We want to find the biaxial strain in the (0001) plane at which PtSnS4 (P3m1) has a volume per atom of 20.53 Å³, give or take 0.03 Å³. To find it, we run r2SCAN+rVV10 calculations in VASP. The available settings are limited to -3, -2, -1 and 0 %.

Starting at 0 %, the result is 21.16 Å³. Our current value is too high, and stretching a crystal usually gives it more volume. The search therefore moves to -2 %, which gives 20.75 Å³.

Drawing a straight line through the last two results, we expect the target near -3.1 %. We take the closest available setting, -3 %, and get 20.53 Å³. The result is close enough to the target, so we are done after three runs.